Finding the biaxial strain in the (001) plane that gives LaInO3 (Pnma) a set mean nearest-neighbour distance

We sought the biaxial strain in the (001) plane at which the mean nearest-neighbour distance of LaInO3 (Pnma) reached 2.2297 Å to within 0.0004 Å, using PBE calculations in VASP. The search was limited to the settings for which runs were possible, namely -1, 0, +1 and +2 %.

A first run at 0 % gave 2.2324 Å. The value was too high. Since stretching a crystal usually moves its atoms apart, the next run used -1 %, which gave 2.2295 Å. The value was within the tolerance, which ended the search. Between the runs, interpolation gave about -0.93 % for exactly 2.2297 Å.